# Finding the pressure that gives NiCuTeSe (R3m) a chosen Fermi velocity

Calculations with PBE in Elk 10.4.9 are used to find the pressure at which NiCuTeSe (R3m) has a Fermi velocity of 5.874 ×10⁵ m/s. A deviation of up to 0.020 ×10⁵ m/s is accepted. Before these calculations, the structures had been relaxed with PBEsol. Only 0, 4, 8 and 12 GPa are possible as settings for the runs.

A first run at 0 GPa gives 5.503 ×10⁵ m/s. The first run used a setting at one end of the range, and its result was too low. Only settings on one side of it remain. The next run uses 4 GPa and gives 5.642 ×10⁵ m/s. By a linear estimate from the last two runs, the target lies at about 10.7 GPa. The next run uses the nearest setting, 12 GPa, and gives 5.882 ×10⁵ m/s. That lies within the tolerance around the target of 5.874 ×10⁵ m/s. The search stops here.